# Picking one of the antimony-doped crystals that contain selenium by its substitution energy

This search covers 10 antimony-doped crystals that contain selenium. The aim is a substitution energy of 1.1 eV, within 0.1 eV, calculated with PET-OMat-S+D3(BJ) in UPET 0.3.1, one crystal after another.

For each candidate, the change in volume per atom is already known from earlier calculations. The table collects these values.

```
candidate  crystal structure                                                                defect  change in volume (%)
MoSe2               P6_3/mmc    Sb-doped, +3% biaxial strain in the (0001) plane, cell of 24 atoms                   0.5
WSeS                   P-6m2                                            Sb-doped, cell of 36 atoms                   1.8
SnSeS                   P3m1  Sb-doped, −1.2% biaxial strain in the (0001) plane, cell of 27 atoms                   0.9
MoTeSe                 P-6m2                                            Sb-doped, cell of 24 atoms                  −0.5
ZrTiSeS3                P3m1                                            Sb-doped, cell of 24 atoms                   1.3
Ga4Se3S                 P3m1                                            Sb-doped, cell of 32 atoms                   1.4
GaTlTeSe               P-6m2                                            Sb-doped, cell of 32 atoms                  −0.3
BiSe                   P-3m1                                            Sb-doped, cell of 36 atoms                  −0.4
TiSn2Se5S               P3m1                                            Sb-doped, cell of 36 atoms                   0.5
W2Mo2SeS7                 Cm                                            Sb-doped, cell of 24 atoms                   1.9
```

Among antimony-doped crystals that contain selenium, a larger change in volume per atom mostly goes with a higher substitution energy, according to earlier results. The search uses this to pick candidates.

Starting candidate Sb-doped MoSe2. Result: 4.0 eV.

That is too high, so we move to a crystal with a smaller change in volume per atom: Sb-doped MoTeSe, at −0.5 %. It gives 0.8 eV.

From the last two results, a straight line places the target at a change in volume per atom of about −0.4 %. Sb-doped BiSe, with −0.4 %, lies closest and yields 0.3 eV.

Against expectation, Sb-doped BiSe takes us further from the target. Clearly the change in volume per atom is not the only factor. We carry on. We need a higher value and turn to Sb-doped GaTlTeSe, with a larger change in volume per atom of −0.3 %. It returns 1.1 eV.

This crystal is the one the search looks for, so it stops here.